## Elastic constant C12 among crystals of space group R3m

Among 12 crystals of space group R3m, the one sought has an elastic constant C12 of 109.19 GPa, allowing 4.00 GPa. Its elastic constant C12 is obtained candidate by candidate with PET-OMat-S in UPET 0.3.1.

The table lists the mean nearest-neighbour distance for each candidate, known from earlier calculations.

\begin{tabular}{lr}
\hline
candidate & mean nearest-neighbour distance (Å) \\
\hline
Mg2Zn3SeS4 & 2.40 \\
In5Sb4As & 2.81 \\
Ti4Co7Si3Ge3 & 2.40 \\
TiCoPd3Si10 & 2.44 \\
Al3Ga2As4P & 2.45 \\
CdNiTeSe & 2.47 \\
NiCu2Ag3Sn2 & 2.68 \\
HfMoCN & 2.20 \\
Al2In5Sb2N5 & 2.17 \\
AlInP2 & 2.43 \\
Zn2Ga2C3 & 2.03 \\
MgZn3CdSe5 & 2.51 \\
\hline
\end{tabular}

For crystals of space group R3m, earlier results show that the elastic constant C12 is mostly lower where the mean nearest-neighbour distance is larger. This rule guides which candidate comes next. In5Sb4As comes first. Its elastic constant C12 is 29.36 GPa. The value is below the target. A candidate with a smaller mean nearest-neighbour distance, CdNiTeSe at 2.47 Å, gives 42.52 GPa. With the result too low, Al2In5Sb2N5 is chosen for its smaller mean nearest-neighbour distance of 2.17 Å. It returns 53.06 GPa. Since the result falls short of the target, Zn2Ga2C3 follows, its mean nearest-neighbour distance being smaller at 2.03 Å. The result is 111.70 GPa. That value meets the target of 109.19 GPa, so this crystal is the one looked for.